At which strain along [11-20] under uniaxial stress does the minimum optical phonon frequency of MoP (WC type) hit 197.69 cm⁻¹, within 0.50 cm⁻¹? We find out by running MACE-MPA-0 calculations in MACE. Keep in mind that the calculations can only be done at -3, -2, -1 and 0 %.

We start at -2 % and get 203.26 cm⁻¹.
Since the result is too high and a single run gives no direction, we add a run at 0 %, which gives 197.71 cm⁻¹.
Good enough: it is inside the tolerance band around 197.69 cm⁻¹, so no further runs are needed.